This search covers 11 crystals of space group Pm and targets a density of 3.8 g/cm³ within 0.3 g/cm³. The density is calculated for each candidate in turn, with PBEsol in VASP.

The table below gives the known mean atomic mass of every candidate.

| candidate | mean atomic mass (u) |
|---|---|
| Al2RhRu | 64.5 |
| PdIrSiGe | 99.8 |
| Al4Ga3InAs2P6 | 48.0 |
| TiNb5Cr2C4 | 55.4 |
| MgBe3O4 | 14.4 |
| Mg2BeCd2HgTe6 | 104.1 |
| ZrHf3Si2N2 | 88.9 |
| Co8Si3Ge | 52.4 |
| CoNi3Si4 | 43.4 |
| HgZnTe2 | 130.3 |
| Y3Sc2B3N8 | 31.3 |

In earlier results for crystals of space group Pm, candidates with a higher mean atomic mass were mostly those with a higher density. This informs which one we try next. The first result, for Co8Si3Ge, is 8.3 g/cm³. The value is above the target. The next candidate should have a lower mean atomic mass. MgBe3O4 has 14.4 u, and it gives 3.0 g/cm³. A straight line through the last two results puts the target at a mean atomic mass of about 20.1 u. The closest remaining candidate is Y3Sc2B3N8 (31.3 u), which gives 3.9 g/cm³. This crystal is the one we were looking for, and the search ends here after three runs.